### Screening crystals that contain indium for a given Debye temperature

A Debye temperature of 375.97 K, within 10.00 K, is sought among 8 crystals that contain indium. Candidates are calculated one after another with PBE in VASP 6.6.1. The mean nearest-neighbour distance of every candidate is known from earlier calculations. It is listed in the following table.

| candidate | structure | mean nearest-neighbour distance (Å) |
|---|---|---|
| GaIn2N3 | P-3m1 | 2.263 |
| In2Au | antifluorite | 2.897 |
| GaIn5As6 | Cm | 2.600 |
| InPd | CsCl type | 2.863 |
| InBAsN | P3m1 | 1.854 |
| InPt2 | cubic Laves | 2.854 |
| InAuP2 | P-4m2 | 2.470 |
| Al2InBi2As | Cm | 2.633 |

Earlier results for crystals that contain indium show that those with a larger mean nearest-neighbour distance mostly have a lower Debye temperature. This trend guided the choice of candidates.

The first candidate is InPt2. Its Debye temperature is 178.29 K. This falls short of the target. GaIn2N3 is chosen next, since its mean nearest-neighbour distance of 2.263 Å is smaller. The result is 451.41 K. The last two results define a straight line. It reaches the target near a mean nearest-neighbour distance of 2.426 Å. InAuP2, with 2.470 Å, is closest. It yields 216.07 K. Of the values computed in three runs, the one for GaIn2N3 (451.41 K) came closest. By those results and the search rule, the wanted crystal should have a mean nearest-neighbour distance between 2.263 Å and 2.470 Å. No untried candidate falls there, so the search ends without a result.